At which share of Sb replaced by Au does the density of states near the Fermi level of Sb (R-3m) come to 0.23 states/eV per atom, within 0.01 states/eV per atom? We answer this with HSE12s calculations in the unnamed code. The settings we can compute are limited to 0, 1.85, 3.12 and 6.25 %.

Our first run is at 1.85 % and gives 0.19 states/eV per atom.

This is below the target, and one point is not enough to show which way to move. A second run at 6.25 % gives 0.33 states/eV per atom.

From a straight line through the two latest points, the target should lie near 3.1 %. At 3.12 %, the nearest available setting, we get 0.23 states/eV per atom.

That falls within the tolerance, which finishes the search after three runs.